**Screening crystals that contain sulfur for a set effective hole mass**

The task: find, among 8 crystals that contain sulfur, a crystal whose effective hole mass comes within 0.050 mₑ of 0.338 mₑ. VASP 6.6.1 computes one candidate after the other with TPSS. A prior relaxation with r2SCAN+D3(BJ) fixes the crystal structures used here.

The table below shows the band gap of every candidate, taken from earlier calculations.

| candidate | structure | band gap (eV) |
|---|---|---|
| HfSn3S8 | C2/m | 0.683 |
| In4Se3S | Cm | 0.674 |
| In3TeSeS | Cm | 0.677 |
| Sn2Se3S | Pc | 0.794 |
| HfSnSe3S | P3m1 | 0.368 |
| ZrHf2Se4S2 | Cm | 0.663 |
| WMoS6 | P4cc | 0.941 |
| W3MoS12 | P4 | 0.876 |

The search draws on a trend in earlier results for crystals that contain sulfur. Those with a larger band gap mostly show a larger effective hole mass.

1. We begin with Sn2Se3S, which gives 1.355 mₑ.
2. That is too high, so we pick a crystal with a smaller band gap: HfSnSe3S, with 0.368 eV. It gives 0.275 mₑ.
3. The result falls short. The next candidate, ZrHf2Se4S2, has a larger band gap of 0.663 eV and yields 0.348 mₑ.

This is the crystal the search is after, found after three runs.